Among 13 crystals of space group P-43m, the search looks for one with a band gap of 5.162 eV, within 0.100 eV. Each candidate is calculated separately with GLLB-SC in GPAW. A prior relaxation with r2SCAN provided the crystal structures for these calculations. Each candidate's mean atomic mass is available in advance and appears in the table below.

```
candidate,mean atomic mass (u)
Mg3ZnSe4,56.77
ZnCd3Te4,114.13
SiGe3C4,36.75
AlB3As4,44.89
AlGa3Sb4,90.40
Be4TeSe3,50.07
Mg3ZnS4,33.32
Cd4Te3S,108.06
Cu4I3Cl,83.79
Al3InAs4,61.93
Al3GaSb4,79.71
Ga3AlAs4,66.98
Mg4TeSe3,57.72
```

The choice of candidate follows a trend from earlier results for crystals of space group P-43m: where the mean atomic mass is higher, the band gap is mostly smaller.

The first run, for AlGa3Sb4, yields a band gap of 0.647 eV.

With the value too low, Mg3ZnS4 follows, with a lower mean atomic mass of 33.32 u. It yields 5.189 eV.

The result is close enough to the target, and the search stops at this crystal.